# Finding the pressure that gives Li2MnO3 (C2/m) a chosen density

Our goal: tune the pressure until the density of Li2MnO3 (C2/m) comes to 4.404 g/cm³, to within 0.020 g/cm³. Each run is an LDA calculation done in VASP 6.6.1. The list of possible settings is short: 0, 3, 6, 9 and 12 GPa. Nothing outside that list can be run.

The first run is at 0 GPa, and it gives 4.154 g/cm³. Here the physics tells us where to go: pressure raises the density. Our value is too low, so we step to 6 GPa and get 4.331 g/cm³. From the last two runs, a linear estimate says about 8.5 GPa. We go to 9 GPa, as close as we can get, and the result is 4.411 g/cm³. That is within the tolerance of the target, so the search ends here.

For reference, the table collects all of those runs in sequence.

| pressure (GPa) | density (g/cm³) |
|---|---|
| 0 | 4.154 |
| 6 | 4.331 |
| 9 | 4.411 |